Among 11 crystals of space group Amm2, one with a band gap of 2.0 eV, within 0.1 eV, is sought. Candidates are calculated one at a time with LDA in GPAW. Before these calculations, all structures had been relaxed with PBEsol. The table gives the mean atomic mass, already known, for every candidate.

```
candidate    mean atomic mass (u)
Al3InAs4                    61.93
NiCu2Ag3Sn2                 93.35
VIn2PO8                     36.63
TaWSi2Ge2                   94.37
BaTiO3                      46.64
Ni2Pt4Si3                  109.11
NaLaTi2O6                   35.36
Ga4AsP3                     55.84
Pd3PtRu2Si3                 88.97
Ag5PS4Cl2                   64.12
ScNbPb2O6                   64.83
```

Earlier results for crystals of space group Amm2 link mean atomic mass and band gap: where the mean atomic mass is higher, the band gap is mostly smaller. This rule guides the search.

The first calculation, for Ag5PS4Cl2, gives 1.2 eV. Since the value is too low, BaTiO3 follows, with its lower mean atomic mass of 46.64 u. The result is 2.0 eV. It is therefore the crystal that was sought, and no further candidates need checking.